The question addressed was which of 13 crystals that contain indium attains a band gap of 0.25 eV, within 0.06 eV. The band gap was calculated successively for single candidates, using LDA (VWN) with FLEUR. Structural relaxation had been performed with PBEsol before the calculations reported here.

The following table lists the candidates together with their known mean atomic mass.

| candidate | structure | mean atomic mass (u) |
|---|---|---|
| GaIn3N4 | C2/m | 59 |
| TiInCu2 | Heusler | 72 |
| GaInN2 | R-3m | 53 |
| InCuAgPd3 | P3m1 | 101 |
| Y2ScInN4 | R3m | 49 |
| In2SbAs | P-4m2 | 107 |
| Li4InAgPb2 | R-3m | 83 |
| InAlN2 | I-42d | 42 |
| Sc3InN4 | C2/m | 38 |
| AlGaIn2S6 | P-6m2 | 52 |
| Sc2GaInO6 | Cm | 37 |
| In3SbAs2 | I-4m2 | 103 |
| ScAl2InN4 | R3m | 34 |

Since, for crystals that contain indium, a higher mean atomic mass has mostly been accompanied by a smaller band gap in earlier results, candidates are chosen with this in view. The first candidate was GaInN2, for which a band gap of 0.39 eV was obtained. A result above the target was obtained, so TiInCu2 was selected, having a higher mean atomic mass of 72 u. The calculation gave 0.00 eV. A linear estimate from the last two results placed the target at a mean atomic mass of about 60 u. The nearest candidate left was GaIn3N4 (59 u), which gave 0.31 eV. The value of 0.31 eV for GaIn3N4 satisfies the target of 0.25 eV. This concluded the search after three runs.